**Screening crystals that contain tin for a target estimated Vickers hardness**

Which of 13 crystals that contain tin has an estimated Vickers hardness of 14 GPa, within 1 GPa? Candidates are calculated one at a time with PBE in CP2K.

From earlier calculations, the candidates have the following values of formation energy:

| candidate | structure | formation energy (eV/atom) |
|---|---|---|
| SnC7 | P-43m | 1.3439 |
| Si4Ge5Sn | Cm | 0.0534 |
| SiSnC2 | I-42d | 0.3433 |
| Sn3N4 | Fd-3m | 0.3323 |
| Si2GeSn | Fmm2 | 0.2038 |
| Ge3Sn | P-4m2 | 0.0515 |
| Si3Sn5 | P-43m | 0.1644 |
| SiGe7Sn2 | R3m | 0.0655 |
| Si7Sn | P-43m | 0.0921 |
| Si3Ge4Sn | P-43m | 0.0712 |
| SiGe4Sn | P3m1 | 0.0697 |
| Si6GeSn5 | P31m | 0.1796 |
| SiSnC2 | P3m1 | 0.4976 |

Among crystals that contain tin, earlier results show that a higher formation energy mostly goes with a higher estimated Vickers hardness. This guides the choice of candidates.

1. Ge3Sn comes first and gives 5 GPa.
2. Since the value is too low, the next candidate is SiSnC2 (P3m1), whose formation energy is higher (0.4976 eV/atom). Result: 18 GPa.
3. The last two results give a linear estimate of about 0.3603 eV/atom for the formation energy, so SiSnC2 (I-42d), at 0.3433 eV/atom, is next. It gives 20 GPa.
4. For SiSnC2 (I-42d), the result moved the wrong way despite its formation energy, so the rule of thumb is not exact. The search goes on. Next, with a lower formation energy: Si3Ge4Sn (0.0712 eV/atom), giving 7 GPa.
5. The linear estimate from the last two results is a formation energy of about 0.2177 eV/atom. The closest candidate left is Si2GeSn, at 0.2038 eV/atom, which gives 5 GPa.
6. Si2GeSn runs against the heuristic: its result lies further from the target. Other factors than formation energy matter, so the search continues. Next, with a higher formation energy: Sn3N4 (0.3323 eV/atom), giving 14 GPa.

This crystal is the one sought, and the search ends.